Which biaxial strain in the (110) plane gives MgZnO2 (P4/mmm) the wanted density

The aim is the biaxial strain in the (110) plane at which the density of MgZnO2 (P4/mmm) comes to 5.271 g/cm³, within 0.008 g/cm³. The runs use rigid-ion Morse in LAMMPS. The accessible settings are limited to 0, +0.8, +1.6 and +2.4 %.

A first calculation at 0 % returns 5.438 g/cm³. So far the result is too high. Because stretching a crystal usually lowers its density, the search moves to +0.8 %. The result there is 5.383 g/cm³.

A straight line through the two latest results meets the target near +2.43 %, so the next run uses +2.4 % and gives 5.272 g/cm³. That result meets the target of 5.271 g/cm³ within the tolerance. The search stops after three runs.

Each run mentioned above appears in the table below, earliest first.

| strain (%) | density (g/cm³) |
|---|---|
| 0 | 5.438 |
| 0.8 | 5.383 |
| 2.4 | 5.272 |